### On the choice of biaxial strain in its plane that gives MgZnSn6O8 (single layer) a desired effective hole mass

This section follows a search for the biaxial strain in its plane that gives MgZnSn6O8 (single layer) an effective hole mass of 4.81 mₑ, within 0.10 mₑ, the effective hole mass being calculated with r2SCAN in VASP. The calculations, however, can be carried out only at the settings 0, +1, +2 and +4 %, and the answer must therefore be sought among these values.

We begin at 0 %, where the calculation gives 6.09 mₑ. The search began at an end of the available settings, where the result proved too high. With every remaining option on the opposite side, the natural next step was +1 %, and it produced 5.33 mₑ. On a linear estimate based on the last two runs the target lies at roughly +1.7 %. Of the settings available, +2 % comes closest, and there the result is 4.76 mₑ. This meets the target 4.81 mₑ within the tolerance, which concludes the search after three runs.